Searching crystals that contain silver for a given density

Out of 12 crystals that contain silver, which one has a density of 8.413 g/cm³, to within 0.200 g/cm³? I calculated the candidates one by one with r2SCAN in VASP. For each candidate, the known mean atomic mass is given in the following table.

```
candidate            mean atomic mass (u)
In3Ni6Cu2Ag (P-6m2)                    78
ScAl2Ag3O6 (C2/m)                      43
ZnNiAg2 (P4/mmm)                       85
InAg (Pmma)                           111
Na2AgSn (F-43m)                        68
Al3Ag (P6_3/mmc)                       47
BaAg2Se2 (I4/mmm)                     102
Na5Ag3Se4 (P-43m)                      63
LaScAg2O4 (P2/m)                       58
Zr2Cu3Ag (P3m1)                        80
In4Ag3Sn (P4mm)                       113
BeAg2SiS4 (P1)                         48
```

In crystals that contain silver, the mean atomic mass and density have tended to move together in earlier results: a higher mean atomic mass mostly means a higher density. That guides the search. The first candidate, Al3Ag, gives 4.379 g/cm³. Too low, so the next choice is BaAg2Se2, whose mean atomic mass is higher at 102 u. The result is 6.778 g/cm³. Since the result is too low, I moved to a crystal with a higher mean atomic mass, namely In4Ag3Sn (113 u), which gives 8.452 g/cm³. This crystal matches the target within tolerance, which ends the search.